Using VASP with PBEsol, I searched for the pressure at which the mean nearest-neighbour distance of SrCd3F8 (Pm-3m) comes to 2.348 Å, within 0.003 Å. Calculations were possible at 0, 2, 4, 6 and 8 GPa, and at no other settings.

Starting point 0 GPa, result 2.364 Å.

Pressure usually brings the atoms closer together. Given that the value is too high, 2 GPa is the sensible next setting, and it gives 2.349 Å. That meets the target of 2.348 Å within the tolerance. The search is finished.